A minimum direct gap of 1.3 eV, within 0.1 eV, is sought among 10 crystals that contain lead. For this purpose, the candidates are calculated individually with GPAW at the PW91 level.

The candidates are listed below together with their mean atomic masses, which are known in advance.

| candidate | mean atomic mass (u) |
|---|---|
| PbTe (rock salt) | 167.4 |
| PbClF (P4/nmm) | 87.2 |
| PbTiO3 (cubic perovskite) | 60.6 |
| SrZrTiPbO6 (F-43m) | 53.0 |
| Pb2TeS (R-3m) | 143.5 |
| PbSe (rock salt) | 143.1 |
| ZnPbS2 (R-3m) | 84.2 |
| PbF2 (fluorite) | 81.7 |
| CdPbTeSe (Pmm2) | 131.5 |
| PbTe (P6_3/mmc) | 167.4 |

For crystals that contain lead, a higher mean atomic mass has been found in earlier results to go mostly with a smaller minimum direct gap, and the selection was guided accordingly.

The calculation for PbClF, chosen as the first candidate, gives 3.4 eV.

With the result above the target, PbSe is selected next for its higher mean atomic mass of 143.1 u. This yields 0.4 eV.

Assuming a linear relation between the last two points, the target corresponds to a mean atomic mass of roughly 126.3 u. Among the candidates left, CdPbTeSe is closest at 131.5 u, and it yields 1.3 eV.

This crystal is thus the one sought, and no further candidates were calculated. In total, three runs were made.